## The shear modulus across crystals of space group Cm and the search for a desired value

To identify, among 12 crystals of space group Cm, a crystal with a shear modulus of 45.67 GPa to within 4.00 GPa, PET-OMat-S calculations in UPET are carried out for one candidate after another.

For each candidate the volume per atom has been computed before, and the results are set out here.

| candidate | volume per atom (Å³) |
|---|---|
| Si3GeSn4 | 28.353 |
| CdCu4O5 | 12.339 |
| YScGaN3 | 12.311 |
| Ta2MnFeO8 | 13.212 |
| Sc2GaIn3N6 | 12.100 |
| CaMg2Al2 | 24.481 |
| Al5InP6 | 21.706 |
| Ti2MoSi5Ge | 14.365 |
| MnCoNi2B2 | 8.965 |
| TaNb2P3 | 16.076 |
| YSc2AlN4 | 11.738 |
| AlGa2InSb4 | 31.617 |

Among crystals of space group Cm, a larger volume per atom has generally gone together with a lower shear modulus in earlier results. The search makes use of this.

For Sc2GaIn3N6, the first crystal calculated, the shear modulus is 90.51 GPa. Being too high, the result points towards a larger volume per atom. The choice falls on Al5InP6 (21.706 Å³), which gives 43.56 GPa. This is the crystal that was sought, and the search ends after two runs.